For NaF (rock salt), the elastic constant C11 should be 136 GPa, within 3 GPa. Which pressure gives this? PBEsol calculations in VASP are used to find out. Runs are possible only at 0, 1.5, 3, 4.5 and 6 GPa.

First run: 0 GPa. Result: 105 GPa. The first run sat at an end of the range. Its value was too low. So only the settings on one side are left. We try 1.5 GPa next and get 121 GPa. A straight line through the last two runs reaches the target at about 2.9 GPa. The nearest available setting is 3 GPa. It gives 137 GPa. That is close enough. The search took three runs.